PBEsol calculations in VASP 6.6.1 are used to find the share of Sn replaced by Ge at which SiSn (zinc blende) has a Young's modulus of 130 GPa, to within 3 GPa. Only the settings 0, 25, 50, 75 and 100 % are open for runs.

Starting at 25 %, the result is 101 GPa.

The value is below the target, and the direction is not yet known. Second run at 75 % gives 123 GPa.

A straight line through the last two runs reaches the target at about 91 %. Nearest available setting: 100 %, giving 139 GPa.

The target of 130 GPa falls between the results of two adjacent settings, 75 % and 100 %. Both miss the tolerance, so the search stops without a match. The best available is 75 % at 123 GPa. A linear estimate places the target at about 86 %.

The full set of runs follows, in order of execution.

```
share replaced (%)  Young's modulus (GPa)
25                                    101
75                                    123
100                                   139
```